# Screening crystals of four elements for a target elastic constant C11

This entry follows a search through 9 crystals of four elements for an elastic constant C11 of 127.0 GPa, within 9.0 GPa. Each candidate is calculated in turn with PET-OMat-S, using UPET. Earlier calculations give the mean nearest-neighbour distance of each candidate, listed below.

\begin{tabular}{lrr}
\hline
candidate & structure & mean nearest-neighbour distance (Å) \\
\hline
GaIn4Sb3As2 & R3m & 2.7305 \\
AlGa6As4P3 & R3m & 2.4257 \\
TaAlMoC & P6\_3mc & 2.3019 \\
AlGaBAs3 & P3m1 & 2.2884 \\
Ba2NbInO6 & P4/mmm & 2.2147 \\
Ta2Nb3V2C7 & R3m & 2.1830 \\
Al2CuAsTe2 & I-4m2 & 2.5417 \\
CuAgPdSn & R3m & 2.6972 \\
Cd4Hg2Se3S3 & P3m1 & 2.6112 \\
\hline
\end{tabular}

Earlier results for crystals of four elements show that those with a larger mean nearest-neighbour distance mostly have a lower elastic constant C11. This helps decide which candidate to try next. The first candidate is Ba2NbInO6, with an elastic constant C11 of 256.6 GPa. The result is above the target, so the next candidate should have a larger mean nearest-neighbour distance. AlGa6As4P3, with 2.4257 Å, comes out at 128.5 GPa. This crystal is the one we were after, and the search ends.